Which biaxial strain in the (001) plane gives HfTiO4 (Pc) a band gap of 3.029 eV within 0.006 eV? Runs with PBE in CP2K 2026.2 answer this. The structures used had been relaxed with PBEsol. The available settings are limited to -2.4, -1.6, -0.8 and 0 %.

The first run, at 0 %, gives 2.915 eV. Since the first run, at an extreme setting, fell short, the remaining candidates all lie on one side. -1.6 % gives 2.996 eV.

A straight line through the last two runs reaches the target at about -2.25 %. The nearest available setting, -2.4 %, gives 3.031 eV. The search is complete after three runs, as this result lies within tolerance.